For TiC (rock salt), we searched for the pressure that brings the Grüneisen parameter to 1.545, allowing a deviation of 0.005, using PBEsol as implemented in Quantum ESPRESSO. Runs are available at 0, 3, 6 and 12 GPa and at no other settings.

At 12 GPa, the starting point, the result is 1.437. Because the first run was already at a limit of the range and came out too low, the remaining choices all fall on one side. 3 GPa was next in line and produced 1.512. From a straight line through the last pair of results, the target should be reached near -1.0 GPa. The nearest setting available to us is 0 GPa, and it yields 1.542. The result falls within the tolerance, so this setting is the one we keep.